Goal: among 10 crystals of two elements, find one whose mean nearest-neighbour distance is 2.0086 Å within 0.0400 Å. Method: TPSS calculations in VASP 6.6.1, one candidate after another. The mean atomic mass is known for all candidates and is given below.

| candidate | structure | mean atomic mass (u) |
|---|---|---|
| Al3Ag | Cu3Au type | 47.2 |
| Mg2Pb | antifluorite | 85.3 |
| ZnCd3 | Cu3Au type | 100.7 |
| Al3Ge2 | P4/mbm | 45.2 |
| FeS2 | Pnnm | 40.0 |
| Mg2Ge | antifluorite | 40.4 |
| Al2Pt | antifluorite | 83.0 |
| MgO | P6_3mc | 20.2 |
| Cu2O3 | Pn-3m | 35.0 |
| Si3Sn | P3m1 | 50.7 |

Earlier results for crystals of two elements show that those with a higher mean atomic mass mostly have a larger mean nearest-neighbour distance. This rule guides the choice of the next candidate.

First, Al3Ag is calculated. The result is a mean nearest-neighbour distance of 2.8606 Å. The result is above the target. The next choice is a crystal with a lower mean atomic mass: MgO, at 20.2 u. It gives 1.9844 Å. The value is within the tolerance. This crystal is therefore the one sought, and the search ends after two runs.